We sought the biaxial strain in the (0001) plane at which the mean nearest-neighbour distance of AlGaSbP (P3m1) reaches 2.4741 Å, within 0.0010 Å, using PBE+D3(BJ) calculations in VASP. Only the settings 0, +1, +2 and +3 % are accessible in the present set of runs.

The first run, at 0 %, gives 2.4459 Å. At this stage the result was too low. It is known that stretching a crystal usually moves its atoms apart, so +1 % was chosen next, giving 2.4550 Å.

At +3 %, the setting closest to the linear estimate of +3.1 %, the result is 2.4735 Å. This lies within the tolerance, and the search for 2.4741 Å ended after three runs.